Using PBE in SIESTA 5.4.2, we calculate the net spin moment per atom of candidates from a set of 14 films that contain manganese, one at a time, until one lies within 0.05 μB of 0.90 μB.

Earlier calculations give the density of states near the Fermi level for each of the candidates, as listed below.

```
candidate          crystal structure                    film  DOS within 0.2 eV of the Fermi level (states/eV per atom)
Mn3Ge(0001)                 P6_3/mmc                   8.3 Å                                                      1.128
Mn3Fe3Ge8Pb4(100)                  –  9 Å, Pb at the surface                                                      0.750
MnIrSi(010)                     Pnma                   5.8 Å                                                      0.663
Mn2Fe3Ni5(110)                     –  9 Å, Mn at the surface                                                      0.846
MnNi2Ge2(001)                   Cmcm                   9.9 Å                                                      0.614
MnP(001)                        Pnma                  11.7 Å                                                      0.555
MnGaNi2(100)                  I4/mmm                   7.6 Å                                                      0.703
MnAlCoCu(110)                   P4mm                   4.2 Å                                                      0.690
MnFe2Ni(110)                    Pmmm                   4.1 Å                                                      1.148
KMnP(100)                     P4/nmm                   7.6 Å                                                      0.683
Mn3SbP2(001)                       –  9 Å, Sb at the surface                                                      0.644
VMnO4(100)                         –  10 Å, O at the surface                                                      0.199
MnNi2Si(110)                 Heusler                   8.1 Å                                                      0.599
MnCo2Pd(110)                    P4mm                   5.8 Å                                                      0.938
```

Earlier results for films that contain manganese show that those with a higher density of states near the Fermi level mostly have a larger net spin moment per atom. We use this to guide the choice.

1. We start with MnFe2Ni(110), which gives 2.54 μB.
2. To bring the result down, we choose MnNi2Si(110), whose density of states near the Fermi level of 0.599 states/eV per atom is lower. Its result is 1.04 μB.
3. A linear estimate from the last two results points to a density of states near the Fermi level of roughly 0.548 states/eV per atom. The closest candidate left is MnP(001), at 0.555 states/eV per atom, which gives 0.87 μB.

This is the one we were looking for, found after three runs.